Which biaxial strain in the (100) plane gives Ge2SiN4 (Cc) a minimum direct gap of 2.23 eV? The tolerance is 0.03 eV. Runs with PBEsol in GPAW 26.7.0 settle this. Only the settings -1.5, 0, +1.5 and +3 % are available for runs.

At 0 % the result is 2.73 eV. This is too high. One run does not show which way to go. A second run at +1.5 % gives 2.54 eV. A straight line through the two latest points reaches the target at roughly +3.9 %. The setting +3 % comes closest. The run there gives 2.22 eV. This lies within the tolerance, and the search ends.